Here the pressure serves as the setting to be tuned. The goal is a lattice parameter c of 7.91 Å for K2TaNbO6 (P4/mmm), within 0.01 Å, as calculated with rev-vdW-DF2 in CP2K. The search is restricted to 0, 2, 4 and 8 GPa, since runs are possible at these settings alone.

Starting at 0 GPa, the calculation returns 8.01 Å. The last result was too high. The correction follows from the fact that pressure usually shortens the lattice parameters. The next run was made at 4 GPa. This gave 7.96 Å. A straight line through the last two runs reaches the target at about 8.0 GPa. The nearest available setting is 8 GPa, which gives 7.91 Å. This result lies within the tolerance, so the search ends here.

The complete set of runs is given below in the order of execution.

| pressure (GPa) | c (Å) |
|---|---|
| 0 | 8.01 |
| 4 | 7.96 |
| 8 | 7.91 |